The volume per atom of W3MoO12 (P4/mmm) should come to 14.76 Å³, within 0.04 Å³. The biaxial strain in the (110) plane that achieves this is sought with SevenNet-0 in SevenNet 0.13.0. The available settings are -2.4, -1.2, 0, +1.2 and +2.4 %, and nothing in between can be run.

Run one: -1.2 %, giving 14.17 Å³.

Because stretching a crystal usually gives it more volume, a value that is too low calls for a move toward +1.2 %. There the result is 14.59 Å³.

The last two results, joined by a straight line, point to about +2.2 %. At +2.4 %, the closest setting, the value is 14.79 Å³.

Close enough to 14.76 Å³. The search stops after three runs.